The question now is which of 11 crystals that contain indium has a transverse speed of sound of 1.6 km/s, to within 0.1 km/s. I calculate the transverse speed of sound with PET-OMat-S in UPET 0.3.1, one candidate at a time.

I already know the mean atomic mass of all candidates. Here it is:

```
candidate    structure  mean atomic mass (u)
InPdSn            P3m1                   113
In2NiAg           C2/m                    99
Y3AlIn2N6         P31m                    51
YSc2InN4         I-4m2                    44
In4Sb2AsP         Pmm2                   101
In4As3P           P3m1                    89
In2Au2Bi          P3m1                   167
Ga2InAs3         I-4m2                    80
GaIn3S6             R3                    61
AlInAsP           P3m1                    62
Al3In5Sb6P2         Pm                    90
```

Within crystals that contain indium, earlier results point to a trend: the mean atomic mass and the transverse speed of sound mostly move in opposite directions. I choose the next candidate with this in mind. The first candidate is Y3AlIn2N6. It gives 2.9 km/s. The result is too high. The next candidate should have a higher mean atomic mass, so I take In2NiAg, with 99 u, and obtain 1.8 km/s. From a linear estimate based on the last two results, the target should lie near a mean atomic mass of 108 u. The closest remaining candidate is InPdSn (113 u). It gives 1.6 km/s. The result lies within the tolerance of the target, which makes this the crystal I wanted.